Task: among 13 crystals of space group I-4m2, find one with a maximum zone-centre phonon frequency without LO shift of 965.4 cm⁻¹ ± 20.0 cm⁻¹. Candidates are calculated one by one with MACE-MPA-0 in MACE. For every candidate the mean atomic mass is known beforehand. It is given below.

```
candidate  mean atomic mass (u)
ZrHfGe2O8                 45.25
AlGa2Sb3                  88.62
AlGa2P3                   43.23
In3AsP2                   80.22
Ga5AsP2N2                 51.35
ZrNbSi2O8                 30.69
VRuN                      55.34
Fe2CoNi                   57.33
Al2InP3                   43.62
TaAl2Cu                   74.61
AlGa2As3                  65.20
Mg6ZnS7                   31.12
NbGaO4                    37.77
```

Previous results show that, for crystals of space group I-4m2, the mean atomic masses and maximum zone-centre phonon frequencies without LO shift mostly move in opposite directions: a higher mean atomic mass goes with a lower maximum zone-centre phonon frequency without LO shift. The choice was made accordingly. Starting with NbGaO4, a maximum zone-centre phonon frequency without LO shift of 621.3 cm⁻¹ is obtained. Too low. Next is ZrNbSi2O8, whose mean atomic mass is lower (30.69 u). Result: 959.9 cm⁻¹. Target reached by ZrNbSi2O8 (959.9 cm⁻¹). The search ends after two runs.